## Search over pressure for the lattice parameter a of LiCd2Ge (F-43m)

Calculations with r2SCAN in VASP were used to find the pressure at which the lattice parameter a of LiCd2Ge (F-43m) came to 6.64 Å, to within 0.01 Å. Runs were available for 0, 1.5, 3 and 4.5 GPa, and only for these.

A first run was made at 0 GPa. It gave 6.78 Å. 1.5 GPa was run next and gave 6.72 Å. It lay on the side indicated by physics, since pressure usually shortens the lattice parameters and the value so far had been too high. A linear estimate from the last two runs put the target at about 3.5 GPa. The run was made at 3 GPa, the closest setting available, and gave 6.67 Å. Taking a straight line through the previous two runs, the target lay at about 3.9 GPa. 4.5 GPa was the nearest setting available and gave 6.62 Å. No setting met the tolerance. The target of 6.64 Å lay between the results for the neighbouring settings 3 GPa and 4.5 GPa, but neither was close enough. The closest was 4.5 GPa, with 6.62 Å, and a straight line between the two results reached the target at about 3.9 GPa.